**Finding the biaxial strain in the (001) plane at which MgZn2Be2O5 (Cm) attains a chosen density**

At what biaxial strain in the (001) plane does MgZn2Be2O5 (Cm) reach a density of 4.32 g/cm³, within 0.01 g/cm³? I addressed this with a series of CHGNet 0.3.0 calculations in the chgnet package. Calculations can be carried out only at the following settings: -3, -1.5, 0, +1.5 and +3 %.

The initial calculation at 0 % resulted in 4.24 g/cm³. The value obtained so far was too low. Since stretching a crystal usually lowers its density, I chose -3 % as the next setting, which gave 4.31 g/cm³. This lies within the tolerance around the target of 4.32 g/cm³, so I ended the search after two runs.